The question is at which pressure the density of SiC (R3m) comes to 3.410 g/cm³, within 0.010 g/cm³. It was answered by calculations with vdW-DF-cx using SIESTA 5.4.2. The settings available for the runs are limited to 0, 5, 10 and 20 GPa.

The search was begun at 0 GPa, where 3.147 g/cm³ was obtained. Because pressure raises the density, a value that is too low indicates on which side the next setting should lie. Accordingly, 5 GPa was tried, with a result of 3.220 g/cm³. A straight line through the last two runs reaches the target at about 18.0 GPa. The nearest available setting, 20 GPa, gave 3.416 g/cm³. This lies within the tolerance, and the search was ended after three runs.